# Adjusting biaxial strain in the (0001) plane to reach a set effective hole mass for RbAu3Se2 (P-3m1)

The effective hole mass of RbAu3Se2 (P-3m1) is to be brought to 0.39 mₑ (tolerance 0.01 mₑ) by varying the biaxial strain in the (0001) plane. Each run uses PBEsol in Quantum ESPRESSO 7.5. Available settings for the runs: 0, +1.2, +2.4 and +3.6 %. No other values can be run.

Starting at 0 %, the result is 0.36 mₑ.

The starting setting was the end of the available range, and its value was too low. The search can move in one direction only. Next: +1.2 %, giving 0.38 mₑ.

The target was 0.39 mₑ, and this result is within tolerance. Done.